Search over strain along [1-100] under uniaxial stress for Mg3H4O5 (P-3m1), target band gap 6.73 eV within 0.01 eV, using PBE0@PBE in GPAW 26.7.0. All structures had been relaxed with r2SCAN+D3(BJ) before these calculations. Settings other than -2, -1, 0, +1 and +2 % cannot be run.

Start at -2 %, giving 6.82 eV.

With the first run at an end of the range and its value too high, only one direction is left. Running 0 % gives 6.79 eV.

Still short of the target. Continuing to +1 % gives 6.73 eV.

That meets the target of 6.73 eV within tolerance after three runs. Search complete.